Selection from crystals that contain aluminium by density

The question was which of 10 crystals that contain aluminium has a density of 3.302 g/cm³, within 0.200 g/cm³. The density was calculated with MACE-MPA-0 in MACE, for one candidate at a time. The following table lists the mean atomic mass of each candidate, as already known:

<table>
<tr><th>candidate</th><th>mean atomic mass (u)</th></tr>
<tr><td>AlCo2AgTe4 (I-42m)</td><td>95.4</td></tr>
<tr><td>AlGa2As3 (Cc)</td><td>65.2</td></tr>
<tr><td>Al6Ni (Cmcm)</td><td>31.5</td></tr>
<tr><td>Al7Cu (Pmmm)</td><td>31.6</td></tr>
<tr><td>TaAlRu2 (Heusler)</td><td>102.5</td></tr>
<tr><td>Al2In2CoAu (R-3m)</td><td>89.9</td></tr>
<tr><td>Al2Ga2Pd7 (P-6m2)</td><td>85.3</td></tr>
<tr><td>AlGa3In2As6 (Cm)</td><td>76.3</td></tr>
<tr><td>Al3NiCu (P3m1)</td><td>40.6</td></tr>
<tr><td>LuTa2AlO8 (P2)</td><td>57.7</td></tr>
</table>

The candidates were chosen with the help of earlier results for crystals that contain aluminium, in which a higher mean atomic mass mostly goes together with a higher density.

First, Al3NiCu was calculated, with a result of 4.747 g/cm³.

The result exceeded the target, and Al6Ni, whose mean atomic mass was 31.5 u, was chosen for its lower mean atomic mass. It gave 3.417 g/cm³.

With this value the target of 3.302 g/cm³ is reached within the tolerance, and this crystal was taken as the answer after two runs.